The target is a minimum direct gap of 1.02 eV, with a tolerance of 0.10 eV. We compute candidates from 9 crystals of space group R3m one after the other, using HSE06 in the unnamed code. A relaxation with r2SCAN precedes these calculations and fixes the structures. The candidates and their known mean atomic mass are:

```
candidate   mean atomic mass (u)
Al4AsP3                    34.47
Ga2In2AsP3                 67.12
ScZnGaO4                   34.87
B4AsP3                     26.39
Ga4AsP3                    55.84
CdS                        72.23
ZnS                        48.72
In4AsP3                    78.39
HgS                       116.33
```

Among crystals of space group R3m, a higher mean atomic mass has mostly gone together with a smaller minimum direct gap in earlier results, and the search makes use of this. The search opens with Ga2In2AsP3. Its minimum direct gap is 1.27 eV. The result lies above the target. We move to a higher mean atomic mass and choose CdS (72.23 u), which yields 2.18 eV. For CdS the value moves the wrong way. The mean atomic mass guides the search only in part, and we continue. Since the result is too high, we go to a higher mean atomic mass: HgS, at 116.33 u, gives 0.43 eV. Too low. Next comes In4AsP3, with a lower mean atomic mass of 78.39 u. We obtain 1.00 eV. With its value inside the tolerance around the target of 1.02 eV, this crystal completes the search after four runs.